**Which of the crystals of three elements has the wanted phonon-limited resistivity at 300 K**

Problem: which of the 12 crystals of three elements has a phonon-limited resistivity at 300 K of 46.2 μΩ cm, to within 1.0 μΩ cm? The phonon-limited resistivity at 300 K is calculated with r2SCAN in the unnamed code, one candidate at a time.

Earlier calculations give the Drude plasma energy of each candidate, listed below.

| candidate | structure | Drude plasma energy (eV) |
|---|---|---|
| VMoN | Imma | 3.4 |
| PdIrO2 | R-3m | 3.1 |
| LaAlGa | P-6m2 | 3.8 |
| NbNiGe | P6_3mc | 2.7 |
| YHfN2 | R-3m | 6.4 |
| Mo2SbP | P-6m2 | 4.9 |
| Al3AuRu2 | P4/mmm | 5.3 |
| Sc3InO | Pm-3m | 3.4 |
| CuSnSb | Pmn2_1 | 6.0 |
| ZrHfN2 | P-6m2 | 4.9 |
| Hf2AlSi2 | Immm | 4.4 |
| TaAl3Ru2 | P4mm | 2.9 |

In earlier results for crystals of three elements, the Drude plasma energy and phonon-limited resistivity at 300 K mostly move in opposite directions, a higher Drude plasma energy going with a lower phonon-limited resistivity at 300 K. This shapes the choice. The calculation for Hf2AlSi2, taken first, gives 22.5 μΩ cm. The value is too low. Moving to a lower Drude plasma energy, NbNiGe (2.7 eV) gives 45.7 μΩ cm. That matches the target within the tolerance, and the search is complete after two runs.